Adjusting share of Se replaced by S to reach a chosen lattice parameter c in GaIn3Se4 (Pm)

Which share of Se replaced by S brings the lattice parameter c of GaIn3Se4 (Pm) to 8.36 Å, within 0.01 Å? Calculations with PBE+D3(BJ), done in the unnamed plane-wave code, settle this. Runs are possible only at 0, 25, 50, 75 and 100 %.

Start at 25 %. The run gives 8.47 Å. The value is too high. One run does not show the direction. A second run at 0 % gives 8.52 Å. A straight line through the last two runs reaches the target at about 80 %. The nearest available setting is 75 %. It gives 8.36 Å. The target 8.36 Å is met within the tolerance. The search ends here.

The table lists all runs in the order in which they were made.

| share replaced (%) | c (Å) |
|---|---|
| 25 | 8.47 |
| 0 | 8.52 |
| 75 | 8.36 |